# Screening of crystals that contain strontium by formation energy

To identify which of 11 crystals that contain strontium had a formation energy of -0.849 eV/atom within 0.100 eV/atom, the candidates were calculated individually with MACE-MPA-0 in MACE 0.3.16.

For each candidate, the mean nearest-neighbour distance obtained in earlier calculations is listed in the table that follows.

| candidate | structure | mean nearest-neighbour distance (Å) |
|---|---|---|
| Ba3SrBr4O2 | Cm | 2.782 |
| BaSrZr2O6 | Cmcm | 2.250 |
| SrHfO3 | Cmcm | 2.196 |
| Sr2ZrHfO6 | P4/m | 2.203 |
| BaSrTiRuO6 | P4mm | 2.137 |
| SrCaBr2Cl2 | R3m | 3.022 |
| BaSrZr2O6 | Imm2 | 2.228 |
| SrNbAsO6 | P312 | 1.964 |
| SrCuP | P6_3/mmc | 2.639 |
| SrFePdGe2 | I-4m2 | 2.645 |
| BaSrAl4Ga4 | C2/m | 2.790 |

In earlier results for crystals that contain strontium, crystals whose mean nearest-neighbour distance was larger mostly also had a higher formation energy. Candidates were chosen with this in mind.

For BaSrAl4Ga4, the first candidate, the calculated formation energy was -0.381 eV/atom. Being too high, the result led to the choice of SrFePdGe2, a crystal with a smaller mean nearest-neighbour distance of 2.645 Å, which yielded -0.479 eV/atom. A linear estimate based on the last two results gave a mean nearest-neighbour distance of about 2.098 Å. The candidate BaSrTiRuO6, with 2.137 Å, was closest and resulted in -2.577 eV/atom. A straight line through the last two results put the target at a mean nearest-neighbour distance of about 2.555 Å. Of the candidates left, SrCuP came nearest, at 2.639 Å, and it gave -0.829 eV/atom. This crystal matched the target of -0.849 eV/atom, and the search ended after four runs.